The aim here is to find the pressure that gives InCu2 (P6_3/mmc) a mean nearest-neighbour distance of 2.5212 Å within 0.0020 Å. All calculations were done with PBEsol in VASP. Only 0, 2.5, 5 and 7.5 GPa can be used as settings.

At 0 GPa, the first calculation yields 2.5687 Å. I found the value to be too high. As pressure usually brings the atoms closer together, the next setting to try was 5 GPa, and it gave 2.5360 Å. A straight line through the last two runs reaches the target at about 7.3 GPa. The nearest available setting is 7.5 GPa, which gives 2.5218 Å. That is close enough to the target of 2.5212 Å, and no further runs were needed.